Searching among crystals that contain calcium for a chosen effective hole mass

This study searches among 8 crystals that contain calcium for one with an effective hole mass of 2.7 mₑ, to within 0.1 mₑ, calculating candidates one by one with LAK in VASP.

Earlier calculations provide the minimum direct gap for every candidate. These values are collected in the following table.

<table>
<tr><th>candidate</th><th>minimum direct gap (eV)</th></tr>
<tr><td>Ca2TiPbO6 (Fm-3m)</td><td>2.49</td></tr>
<tr><td>SrCaAsI (Pmm2)</td><td>1.48</td></tr>
<tr><td>CaAl2C2 (P-3m1)</td><td>2.43</td></tr>
<tr><td>CaPbO3 (I4/mcm)</td><td>0.61</td></tr>
<tr><td>CaTi2PbO6 (Cmcm)</td><td>1.78</td></tr>
<tr><td>Ca2ZrO4 (I4/mmm)</td><td>4.12</td></tr>
<tr><td>CaCO3 (R-3c)</td><td>5.96</td></tr>
<tr><td>Ca2AuN (Heusler)</td><td>0.79</td></tr>
</table>

Previous work on crystals that contain calcium indicates that a larger minimum direct gap usually accompanies a larger effective hole mass. This relation helps decide which candidate to try next. The search starts with Ca2AuN. Its calculated effective hole mass is 0.3 mₑ. The result lies below the target, so the next choice is CaCO3, with a larger minimum direct gap of 5.96 eV. This gives 2.7 mₑ. That value is close enough to the target of 2.7 mₑ, so this crystal is the one sought.